At which strain along [110] under uniaxial stress does the minimum direct gap of BaTiO3 (cubic perovskite) come to 1.835 eV, within 0.006 eV? We answer this with calculations using vdW-DF-C09 in SIESTA 5.4.2. Only the settings 0, +0.5, +1 and +1.5 % were available for the calculations.

We start at 0 %, which gives 1.906 eV. Because the starting setting was already at the edge of the range, a result that is too high leaves the search with only one direction to move in. Trying +0.5 % next gives 1.879 eV. From the last two runs, a linear estimate gives about +1.31 %. We take the nearest available setting, +1.5 %, and obtain 1.824 eV. With the target between the results at +0.5 % and +1.5 %, +1 % is the natural next choice. It gives 1.852 eV. Between the neighbouring settings +1 % and +1.5 %, the result passes from one side of 1.835 eV to the other, yet neither value is within the tolerance. We therefore keep +1.5 %, which gives 1.824 eV. A straight line through the two results suggests that the target would be met at about +1.30 %.

The table below lists all the runs described above, in the order in which they were made.

| strain (%) | minimum direct gap (eV) |
|---|---|
| 0 | 1.906 |
| 0.5 | 1.879 |
| 1.5 | 1.824 |
| 1 | 1.852 |